At which strain along [0001] under uniaxial stress does Ru (hcp) reach a volume per atom of 13.863 Å³, within 0.010 Å³? Runs with optB88-vdW in VASP answer this. The available settings are -2, -1, 0, +1 and +2 %, and no others can be run.

First run at -1 % gives 13.723 Å³. As stretching a crystal usually gives it more volume, a value that is too low calls for a step toward 0 %. That run gives 13.791 Å³.

Drawing a line through the last two results gives about +1.1 %. At +1 % the result is 13.865 Å³. This is within tolerance of the target, so the search ends.